Which of 9 films that contain oxygen has an ionisation energy of 6.8 eV, within a tolerance of 0.1 eV? To answer this, the ionisation energy of individual candidates is calculated in turn with PBEsol in GPAW with local orbitals. The crystal structures used in these calculations had previously been relaxed with PBE.

For each candidate, the band gap has been determined in previous calculations, as summarised in the table below.

| candidate | crystal structure | film | band gap (eV) |
|---|---|---|---|
| Zr3Ti3Se4O8(001) | – | 8 Å, Se at the surface | 0.90 |
| ZnO(10-10) | wurtzite | 11.4 Å | 0.86 |
| Zr3Ti3S4O8(001) | – | 8 Å, S at the surface | 1.33 |
| ZrTiO4(001) | – | 8 Å, O at the surface | 2.29 |
| Si2SO3(0001) | – | 7 Å, S at the surface | 2.95 |
| HfTiO4(010) | P2_1/m | 5.5 Å | 3.47 |
| SiO2(0001) | – | 7 Å, O at the surface | 3.70 |
| Si2SeO3(0001) | – | 7 Å, Se at the surface | 2.49 |
| Si2N2O(010) | Cmc2_1 | 5.5 Å | 2.83 |

As earlier results for films that contain oxygen show, those with a larger band gap mostly have a higher ionisation energy as well, and this relationship informs the order in which candidates are examined.

1. As the first candidate, Zr3Ti3Se4O8(001) is calculated, yielding an ionisation energy of 6.2 eV.
2. Since the result falls short of the target, the next candidate is chosen with a larger band gap. This is Zr3Ti3S4O8(001), with a band gap of 1.33 eV, and its calculation yields 6.8 eV.

With this result, the crystal sought has been found, the target of 6.8 eV having been met after two runs.